This example shows how to search for the biaxial strain in the (100) plane that brings the volume per atom of Si5SnC6 (C2) to 11.1 Å³, within 0.1 Å³. Each run is a PBEsol calculation in VASP. Only the following settings are available for the runs: 0, +0.8, +1.6 and +2.4 %.

Starting at +2.4 %, we obtain 11.6 Å³. At the moment the value is too high. It helps to recall that stretching a crystal usually gives it more volume. Following this, we choose +0.8 %, and the result is 11.3 Å³. If we draw a straight line through the last two results, it meets the target at roughly −0.27 %. We therefore run at 0 %, the closest available setting, and get 11.1 Å³. This lies within the tolerance, so the search is finished after three runs.